The aim is to find the pressure at which Ba2TaBiO6 (P4/mmm) has a density of 8.016 g/cm³, to within 0.030 g/cm³. Each run uses r2SCAN in VASP 6.6.1. Calculations are available only at 0, 2.5, 5 and 7.5 GPa.

The search begins at 0 GPa, which gives 7.956 g/cm³.

The value so far is too low. Since pressure raises the density, the next setting is 2.5 GPa. It gives 8.099 g/cm³. No setting meets the tolerance. The target of 8.016 g/cm³ lies between the results for 0 GPa and 2.5 GPa, which are neighbouring settings, but neither result is close enough. The closer is 0 GPa, with 7.956 g/cm³. A straight line between the two results reaches the target at about 1.0 GPa.